We searched 11 crystals that contain strontium for one with a mean nearest-neighbour distance of 2.2044 Å (within 0.0100 Å). Candidates were calculated one after another with r2SCAN+rVV10 in the unnamed code.

For each candidate, the mean atomic mass was known beforehand:

| candidate | structure | mean atomic mass (u) |
|---|---|---|
| Sr2NbBiO6 | Pmm2 | 57.31 |
| Sr3PbO4 | Amm2 | 66.76 |
| Sr3Nb2ZnO9 | P-3m1 | 43.87 |
| Sr3Fe2CoO6 | P4/mmm | 44.12 |
| Sr2CaCu2Sb2O8 | I4/mmm | 47.59 |
| Sr3Fe2Br2O5 | I4/mmm | 51.20 |
| SrLaZr2O6 | I-42m | 50.50 |
| SrCuSO | Cmcm | 49.81 |
| SrSb2O6 | P-31m | 47.46 |
| SrHfSnPbO6 | Pmmm | 68.80 |
| SrGeO3 | R32 | 41.65 |

Earlier results for crystals that contain strontium showed that those with a higher mean atomic mass mostly have a larger mean nearest-neighbour distance. This guided the choice of candidates.

We started with Sr3Fe2CoO6, which gave 2.1169 Å. The result fell short of the target, so we went to SrCuSO, whose mean atomic mass of 49.81 u is higher. It gave 2.1417 Å. The last two results, on a straight line, pointed to a mean atomic mass of about 64.20 u. Among those left, Sr3PbO4 (66.76 u) was nearest. Its result was 2.4521 Å. A linear estimate gave about 53.23 u for the mean atomic mass. The closest candidate left was Sr3Fe2Br2O5, with 51.20 u, and it came out at 2.3083 Å. The value was above the target. We moved to a lower mean atomic mass and took SrLaZr2O6 (50.50 u), which gave 2.1956 Å. That matched the target of 2.2044 Å, and no further crystals were checked.